This search looked for a crystal among 11 films that contain hafnium whose density of states near the Fermi level was 0.44 states/eV per atom to within 0.04 states/eV per atom. Each candidate was calculated separately with PBEsol in the unnamed code.

For each candidate, mean nearest-neighbour distance was available from earlier calculations and is shown here.

| candidate | crystal structure | film | mean nearest-neighbour distance (Å) |
|---|---|---|---|
| Hf2Ti2C3N(11-20) | R-3m | 4.7 Å | 2.1373 |
| Hf2NbVN4(010) | Cm | 6.2 Å | 2.0274 |
| HfCu2P2(0001) | P-3m1 | 6.1 Å | 2.2874 |
| HfTa5Nb(100) | – | 10 Å, Hf at the surface | 2.7834 |
| Sc2Hf4Ta9(001) | – | 9 Å, Sc at the surface | 2.7398 |
| Zr2Hf4Ta9(001) | – | 9 Å, Zr at the surface | 2.7423 |
| HfTiNbN3(11-20) | P3m1 | 7.7 Å | 2.0574 |
| HfN(10-10) | NiAs type | 10.8 Å | 2.2114 |
| Hf2TiN3(100) | P2_1/m | 5.4 Å | 2.0080 |
| Hf2Ta3(001) | C2/m | 14.5 Å | 2.7767 |
| Hf4Ti2Ta9(001) | – | 9 Å, Ti at the surface | 2.7005 |

The choice was guided by earlier results for films that contain hafnium: in most of them, a larger mean nearest-neighbour distance came with a higher density of states near the Fermi level.

HfTiNbN3(11-20) was calculated first and gave 0.50 states/eV per atom. The result was above the target, so the next candidate had a smaller mean nearest-neighbour distance. This was Hf2TiN3(100) (2.0080 Å), which gave 0.46 states/eV per atom. The tolerance was met with this crystal, and the search ended.